The question was at which biaxial strain in the (001) plane the minimum direct gap of BaAg2SnS4 (I222) would reach 1.26 eV, within 0.01 eV, and we answered it with r2SCAN calculations in VASP. Only the settings -0.5, 0, +0.5 and +1 % are admissible for the calculations.

At 0 %, the starting point, the calculation gave 1.29 eV. That was too high, and from one run we could not tell which way to move, so we ran a second one at +1 %. It gave 1.35 eV.

We drew a straight line through the last two points, which hit the target near -0.50 %. We ran at -0.5 %, the closest setting we had, and got 1.26 eV. This was close enough to 1.26 eV, so no further runs were needed.

For reference, this is every run we made, listed in the order we made them.

```
strain (%),minimum direct gap (eV)
0,1.29
1,1.35
-0.5,1.26
```